**A target band gap among crystals that contain selenium**

The goal is to find, among 11 crystals that contain selenium, a crystal with a band gap of 1.7 eV. A deviation of 0.1 eV is accepted. The band gap of each candidate is computed separately with PBEsol0 in VASP. The atomic positions and cell shapes were taken from a prior LDA relaxation.

Each candidate's mean atomic mass is already known. The table below shows these values.

```
candidate           mean atomic mass (u)
ZnCu2SiSe4 (I-42m)                    67
Pb2SeS (C2/m)                        131
Ge4Te2SeS (C2/m)                      82
CuBSe2 (I-42d)                        58
Pb2SeS (R-3m)                        131
Y2CdSe4 (spinel)                      87
Cd2TeSe (P3m1)                       108
Pb2SeS (P-1)                         131
AlCu2BSe4 (I-4)                       60
Sn4Te3Se (R-3m)                      117
Pb4Te3Se (R-3m)                      161
```

Among crystals that contain selenium, a higher mean atomic mass mostly goes with a smaller band gap. The search uses this rule to choose the next candidate.

The calculation for Pb2SeS (R-3m) comes first. It yields 1.2 eV. This is too low. A crystal with a lower mean atomic mass is next: Cd2TeSe, with 108 u. It gives 1.7 eV. This crystal meets the requirement. The search ends after two runs.